### Crystals of space group P3m1 that contain sulfur with a prescribed effective hole mass

Problem: which of 10 crystals of space group P3m1 that contain sulfur has an effective hole mass of 0.662 mₑ, within 0.010 mₑ? The effective hole mass is calculated with mBJ in VASP, one candidate at a time. The structures used here are those relaxed with r2SCAN.

From earlier calculations, the minimum direct gap of every candidate is known. The values are:

| candidate | minimum direct gap (eV) |
|---|---|
| Cd4Hg2SeS5 | 1.035 |
| MgZnCd2S4 | 2.969 |
| Cd4Te2SeS | 1.335 |
| ZnHgTeS | 0.367 |
| Mg2Hg2SeS3 | 1.524 |
| Cd3Hg3SeS5 | 1.147 |
| Cd6SeS5 | 2.159 |
| Mg4Te2SeS | 2.863 |
| Zn4Te2SeS | 1.773 |
| MgZn2CdS4 | 3.191 |

Earlier results for crystals of space group P3m1 that contain sulfur show that those with a larger minimum direct gap mostly have a larger effective hole mass. This guides the choice of the next candidate. For Cd4Hg2SeS5, the first candidate, the calculated effective hole mass is 0.426 mₑ. Too low, so a larger minimum direct gap is chosen: Cd6SeS5, at 2.159 eV. Result: 0.627 mₑ. Too low. Next is a crystal with a larger minimum direct gap, namely Mg4Te2SeS (2.863 eV), which gives 0.658 mₑ. This crystal meets the target 0.662 mₑ within the tolerance, so it is the one sought. The search ends after three runs.